Target: a lattice parameter b of 14.62 Å for Ba2ZnBi2 (Ibam), within 0.02 Å. The setting varied is share of Bi replaced by Sb, and the lattice parameter b is calculated with PBE using CP2K 2026.2. Runs are available only at 0, 25, 50, 75 and 100 %.

Starting at 25 % yields 14.57 Å. That is too low, and one run does not show which way to go. A second run at 75 % gives 14.43 Å. A straight line through the last two runs reaches the target at about 7 %. The nearest available setting is 0 %, which gives 14.65 Å. No available setting meets the target. Neighbours 0 % and 25 % bracket 14.62 Å, yet both miss the tolerance. Closest: 0 %, at 14.65 Å. Linear interpolation puts the target at about 9 %.

All runs described above are listed below in the order they were made.

```
share replaced (%)  b (Å)
25                  14.57
75                  14.43
0                   14.65
```